The goal is the share of Ti replaced by Pb that brings the distance to the site's neighbours of Ti2CN (Pmmn) to 2.5449 Å, within 0.0900 Å. We calculate with PBEsol in the unnamed code. Runs exist only at the following settings: 0, 6.25, 12.5 and 25 %.

The first run, at 6.25 %, gives 2.2486 Å. Too low, but one run leaves the direction unknown. We therefore run at 0 %, which yields 2.1178 Å. The last two runs, joined by a straight line, point to about 20.4 %. The closest available setting, 25 %, gives 2.7165 Å. From a linear estimate through the last two points, the target lies near 17.8 %. We take 12.5 %, the nearest setting, and get 2.2904 Å. The search ends without a match. The target of 2.5449 Å lies between the results for the neighbouring settings 12.5 % and 25 %, yet both miss the tolerance. Of the two, 25 % comes closest with 2.7165 Å. Linear interpolation puts the target at roughly 20.0 %.